Using LDA in VASP 6.6.1, we determine at which biaxial strain in the (0001) plane the density of LaNdH6 (R-3m) comes to 6.16 g/cm³, within 0.01 g/cm³. The runs were limited to -0.75, 0, +0.75 and +1.5 %, and any answer has to be chosen from among these settings.

The search starts at 0 %, and the value there is 6.24 g/cm³. Because stretching a crystal usually lowers its density, a result that is too high tells us which side to search on. The next run uses +1.5 % and gives 6.08 g/cm³. A straight line through the last two runs reaches the target at about +0.75 %. The nearest available setting is +0.75 %, which gives 6.16 g/cm³. This meets the target within the tolerance, and the search stops after three runs.